## Matching a target bulk modulus across crystals of three elements

This page follows a search among 11 crystals of three elements for a bulk modulus of 225.39 GPa, within 8.00 GPa. Each candidate gets its own PET-OMAD-S calculation in UPET. Previous calculations supply the mean nearest-neighbour distance for all candidates. We list them here.

| candidate | structure | mean nearest-neighbour distance (Å) |
|---|---|---|
| Sr3CaPb12 | Im-3m | 3.450 |
| LiRhO2 | R-3m | 2.079 |
| CaSnO3 | cubic perovskite | 2.176 |
| WSiC2 | R3m | 1.924 |
| ZrHfN2 | P-6m2 | 2.253 |
| Mg4SiPb | P4/mmm | 2.808 |
| LaAlSi | I4_1md | 2.698 |
| Ti3SiC2 | P6_3/mmc | 2.190 |
| InAgI2 | I4/mcm | 3.003 |
| Cd8CuPt3 | Pm-3m | 2.700 |
| Ti4VC5 | R-3m | 2.122 |

For crystals of three elements, earlier results link a larger mean nearest-neighbour distance to a lower bulk modulus in most cases, and we pick candidates accordingly.

We start with Ti3SiC2, which gives 181.57 GPa. This is too low, so we move to a crystal with a smaller mean nearest-neighbour distance: WSiC2, with 1.924 Å. It gives 229.52 GPa. So this crystal is the one we look for, found after two runs.